The task: find the pressure at which Ba2CuTeSe6 (I4/m) has a mean nearest-neighbour distance of 2.7095 Å, within 0.0009 Å. We use r2SCAN in VASP for each run. The calculations can be done at 0, 0.5, 1 and 1.5 GPa. No other settings are available.

We start at 0 GPa. The result is 2.7163 Å.
The last value was too high. Since pressure usually brings the atoms closer together, the right move is toward 1 GPa. The result there is 2.7036 Å.
From the last two runs, a linear estimate puts the target at about 0.54 GPa. We take 0.5 GPa, the closest available. It gives 2.7100 Å.
That is within the tolerance, so the search stops here.